**Searching among crystals of two elements for a crystal with a chosen volume per atom**

Target for this search: a volume per atom of 12.06 Å³, within 1.00 Å³, among 12 crystals of two elements. Candidates are calculated in turn with MACE-MPA-0+D3(BJ) in MACE. For all candidates the mean atomic mass is known in advance, as the table shows.

```
candidate    structure  mean atomic mass (u)
HfS2         CdI2 type                 80.87
Ta2O5           I4/mmm                 63.13
CdI2          P4_2/nmc                122.07
GeC        zinc blende                 42.32
InS               R-3m                 73.44
Al2Ru           I4/mmm                 51.68
BaBr2             Pnma                 99.05
HfO2              Pnma                 70.16
NbAs            I4_1md                 83.91
AgBr          wurtzite                 93.89
Si3N4            Fd-3m                 20.04
PbO             P4/nmm                111.60
```

The choice of candidates draws on earlier results for crystals of two elements, in which those with a higher mean atomic mass mostly show a larger volume per atom.

1. The first candidate is InS, with a volume per atom of 27.10 Å³.
2. Since the result is above the target, Si3N4 is chosen next for its lower mean atomic mass of 20.04 u. Its result is 8.36 Å³.
3. Joining the last two results by a straight line gives a mean atomic mass of about 30.58 u. GeC, with 42.32 u, is nearest among those left and yields 12.12 Å³.

This crystal is the one that was looked for, and the search ends here.